This section looks for the biaxial strain in the (0001) plane that gives NaCNO (R3m) a density of 1.96 g/cm³, allowing a tolerance of 0.01 g/cm³. The calculations were carried out with r2SCAN in GPAW. In practice, runs were possible at the following settings and no others: -1.5, -0.75, 0, +0.75 and +1.5 %.

The search began with a run at 0 %, giving 1.94 g/cm³. It is known that stretching a crystal usually lowers its density. As the result up to this point was too low, this pointed towards -1.5 %, which gave 1.98 g/cm³. A linear estimate from the last two runs puts the target at roughly -0.75 %, so the next run was at -0.75 %, the closest setting available. It gives 1.96 g/cm³. This is within the tolerance, so the search ended here.